Here's the question: at which thickness of a film with (001) faces does the band gap of TiO2 (I4_1/amd) reach 1.484 eV, to within 0.020 eV? We answer it with PBE calculations in the unnamed code. Our options for the calculation are 4.9, 9.7, 14.6 and 19.4 Å. Any answer has to be one of these.

We start at 4.9 Å and get 1.835 eV. Look at where we started: an end of the range, and the value was already too high. Only one direction is left, so we go to 9.7 Å, which gives 1.480 eV. Close enough to 1.484 eV, and the search ends after two runs.